The question is which of 10 crystals of four elements has an estimated Vickers hardness of 3.4 GPa, within 0.1 GPa. The estimated Vickers hardness is calculated with MACE-MPA-0 in MACE, one candidate at a time. Values of the volume per atom from earlier calculations are available for all candidates and are shown below.

```
candidate    structure  volume per atom (Å³)
GaInSbAs           R3m                30.179
Al2Ga6SbAs7       P3m1                24.322
AlGa2As2N           Pm                18.817
AlGaIn2Sb4       P-42m                32.843
Al2Ga2Sb3P        Amm2                27.339
AlGaPN             R3m                15.892
GaInSbP           Pmm2                28.002
AlGaSbAs           R3m                26.801
AlGaInSb3         P3m1                31.822
AlGaBP3           Imm2                17.492
```

Among crystals of four elements, a larger volume per atom has generally gone together with a lower estimated Vickers hardness in earlier results, which helps to decide which candidate to try. First to be calculated is AlGaPN, which comes out at 6.5 GPa. Since the result lies above the target, the next candidate should have a larger volume per atom. The crystal AlGaInSb3, with 31.822 Å³, gives 3.3 GPa. This meets the target of 3.4 GPa within the tolerance, so this crystal is the match, after two runs.